A crystal with a set surface energy, sought among films with (001) faces that contain tungsten

Sought: which of 10 films with (001) faces that contain tungsten has a surface energy of 4.113 J/m², within 0.100 J/m². The surface energy is calculated with MACE-MPA-0 in MACE, one candidate at a time. The candidates and their mean nearest-neighbour distance, taken from earlier calculations:

```
candidate     crystal structure    film  mean nearest-neighbour distance (Å)
VW2(001)                   Fmmm   6.5 Å                                2.693
W2Mo3(001)                 C2/m   8.1 Å                                2.630
W(001)                      bcc   6.3 Å                                2.706
Cr2WSi6(001)               C222  19.2 Å                                2.468
W3Si5Ge(001)                 C2  13.3 Å                                2.541
WSiGe(001)                 Cmcm  11.6 Å                                2.584
W4Mo3(001)               I4/mmm  11.0 Å                                2.713
CuWO4(001)                 P2/c   5.0 Å                                1.819
Ta2WSi6(001)               C222  19.6 Å                                2.572
W2MoSi6(001)               C2/m  17.9 Å                                2.553
```

The choice was guided by earlier results for films with (001) faces that contain tungsten: where the mean nearest-neighbour distance is larger, the surface energy is mostly higher as well. The first candidate is WSiGe(001), with a surface energy of 1.477 J/m². Since the last value falls short of the target, a candidate with a larger mean nearest-neighbour distance is chosen. W4Mo3(001) (2.713 Å) gives 4.028 J/m². The crystal sought has been found.